Which of 10 crystals that contain molybdenum has a formation energy of -1.35 eV/atom, within 0.05 eV/atom? The formation energy is calculated for one candidate at a time, with r2SCAN in the unnamed code.

For each candidate, the mean nearest-neighbour distance is already available from earlier calculations.

```
candidate   structure  mean nearest-neighbour distance (Å)
TaMoN          P4/nmm                                2.192
Zr3Al2MoN2       P3m1                                2.379
NbMo2CN2        P-6m2                                2.192
NiMoO3            R-3                                1.962
TiMoGe2          P4mm                                2.669
TiMoN2           C2/m                                2.136
W2MoO9           Cmmm                                1.898
TiTaAl5Mo      P4/mmm                                2.764
Ta2InMo       Heusler                                2.857
TaMoAs4          P2/m                                2.576
```

Within crystals that contain molybdenum, those with a larger mean nearest-neighbour distance have mostly shown a higher formation energy in earlier results, and this guides the search.

The search begins with W2MoO9. Its formation energy is -2.16 eV/atom.

To bring the value up, the search moves to a larger mean nearest-neighbour distance. With 2.192 Å, TaMoN is chosen, and it gives -0.89 eV/atom.

Next comes TiMoN2, whose mean nearest-neighbour distance of 2.136 Å is closest to the linear estimate of 2.086 Å. Its result is -1.12 eV/atom.

Too high. A smaller mean nearest-neighbour distance should help, so NiMoO3 (1.962 Å) comes next and yields -1.63 eV/atom.

The search ends here without a match. From the results so far and the rule that guided the search, the wanted crystal should have a mean nearest-neighbour distance between 1.962 Å and 2.136 Å, but none of the untried candidates falls in that range. The closest result came from TiMoN2, at -1.12 eV/atom.